Out of 11 crystals of two elements, the aim was to find one with a Drude plasma energy of 3.53 eV, allowing 0.07 eV. Candidates were calculated one after another with PBEsol in the unnamed plane-wave code. The table below lists the Fermi velocity of each candidate, taken from earlier calculations.

| candidate | mean Fermi velocity (×10⁵ m/s) |
|---|---|
| Nb3W (P4/mmm) | 5.611 |
| AgAu3 (Pmm2) | 11.008 |
| NiMo3 (Cu3Au type) | 5.391 |
| BeNi (CsCl type) | 4.303 |
| RhRu (P3m1) | 4.748 |
| Pd2Si (antifluorite) | 5.601 |
| NbRh (P4/mmm) | 6.212 |
| TaMo3 (P4/mmm) | 6.815 |
| NbMo3 (Fm-3m) | 6.822 |
| ScAl (CsCl type) | 4.533 |
| MgPd (CsCl type) | 7.835 |

Among crystals of two elements, earlier results showed that the Drude plasma energy was mostly higher where the Fermi velocity was higher. The search followed this trend.

1. The first candidate was Pd2Si, whose Drude plasma energy came out as 6.75 eV.
2. Being too high, the result led to the choice of ScAl, a crystal with a lower Fermi velocity of 4.533 ×10⁵ m/s, which yielded 3.49 eV.

With the value inside the tolerance around the target of 3.53 eV, this crystal was the answer, found after two runs.